At what share of N replaced by O does the lattice parameter c of Si3N4 (P6_3/m) come to 2.917 Å, within a tolerance of 0.001 Å? Calculations with MACE-MPA-0 in MACE are used to find out. Calculations for this entry are available only at 0, 3.12, 6.25 and 12.5 %.

The first run, at 6.25 %, gives 2.930 Å. The value is too high so far, and with a single data point the direction is not yet known. The second run, at 3.12 %, comes out at 2.924 Å. Since the target has not yet been reached, the search continues in the same direction to 0 %, where the result is 2.917 Å. The value is close enough to the target of 2.917 Å, which ends the search after three runs.